Calculations with PBE, performed in GPAW 26.7.0, were used to establish at which biaxial strain in the (10-10) plane the volume per atom of ZnCdTeSe (R3m) came to 29.41 Å³ within a tolerance of 0.06 Å³. Only the settings -3.6, -2.4, -1.2 and 0 % were accessible to the calculations.

A first calculation was carried out at -1.2 % and gave 29.01 Å³.

The current value was too low, and because stretching a crystal usually gives it more volume, the search turned to the side this implied. At 0 % the result was 29.41 Å³. As this was within the tolerance, the search stopped at that point.